Among 9 crystals that contain sulfur, the aim is to find one with an effective hole mass of 0.283 mₑ, within 0.060 mₑ, by calculating the effective hole mass with EV93 in VASP 6.6.1 for one candidate after another. Prior to the calculations, HSE06 was used to relax the crystal structures.

The band gap of each candidate is known from earlier calculations and is listed below.

| candidate | structure | band gap (eV) |
|---|---|---|
| AlGaAg2S4 | P222_1 | 2.11 |
| ZnIn4As4S | R3m | 0.36 |
| Li2SeC2SN2 | P1 | 4.46 |
| Sc4ZnAs4S | R3m | 1.61 |
| Sc2TeS2 | Immm | 1.09 |
| ZnGa4As4S | R3m | 1.07 |
| ZnAl4As4S | R3m | 1.94 |
| AlGaAg2S4 | I-4 | 2.15 |
| Zn2HgS3 | P1 | 1.18 |

Earlier results for crystals that contain sulfur show that those with a larger band gap mostly have a larger effective hole mass, which guides the choice among these candidates. To begin with, Li2SeC2SN2 is calculated and yields 1.724 mₑ. Since the result is too high, the next candidate has a smaller band gap. This is AlGaAg2S4 (I-4), at 2.15 eV, and it gives 0.940 mₑ. Too high a result calls for a smaller band gap, and Sc2TeS2, with 1.09 eV, gives 0.302 mₑ. Since this is within the tolerance of the target value, this crystal is the one that was looked for, found after three runs.